Calculations with PBEsol in the unnamed plane-wave code were run one candidate at a time to find which of 12 crystals that contain calcium gives an elastic constant C12 of 72 GPa within 2 GPa.

Previously calculated volumes per atom of the candidates are listed below.

| candidate | volume per atom (Å³) |
|---|---|
| CaInAsO (P6_3mc) | 20.88 |
| Ca2AuBrO2 (R-3m) | 19.36 |
| Ca2PbF6 (P-3m1) | 14.56 |
| CaMg2As2 (P-3m1) | 22.89 |
| CaSiF6 (Fm-3m) | 15.22 |
| BaCaTi2O6 (Fm-3m) | 11.96 |
| Ca3Ag3SbAs2 (P-62m) | 21.61 |
| CaCoNiSn2 (I-4m2) | 19.69 |
| CaIn2Te4 (I-4) | 34.75 |
| Ca2AlAgTe4 (I-42m) | 35.98 |
| CaLiGa (P-6m2) | 22.46 |
| Ca3NbO4 (Pm-3m) | 12.38 |

Earlier results for crystals that contain calcium showed that those with a larger volume per atom mostly had a lower elastic constant C12. This trend was used to choose the next candidate.

The search started with Ca2PbF6, which gave 60 GPa. The value was below the target. BaCaTi2O6 followed, with a smaller volume per atom of 11.96 Å³, and yielded 108 GPa. Too high. The next candidate, Ca3NbO4, had a larger volume per atom (12.38 Å³) and gave 72 GPa. The result met the target of 72 GPa within the tolerance, so this was the crystal being sought.